**Search over biaxial strain in the (001) plane for a target density of Ga2SbAs (P-4m2)**

Target: a density of 4.977 g/cm³ (tolerance 0.004 g/cm³) for Ga2SbAs (P-4m2), to be reached by adjusting the biaxial strain in the (001) plane. Method RPBE+SOC, code unnamed. No settings other than -0.5, 0, +0.5 and +1 % can be run.

Run 1, at 0 %: 5.038 g/cm³. The current value is too high. Since stretching a crystal usually lowers its density, the next run uses +0.5 %, which gives 5.008 g/cm³. From the last two runs, a linear estimate gives roughly +1.02 %. The closest setting that can be used is +1 %. It yields 4.979 g/cm³. This matches the target within tolerance. Three runs in total.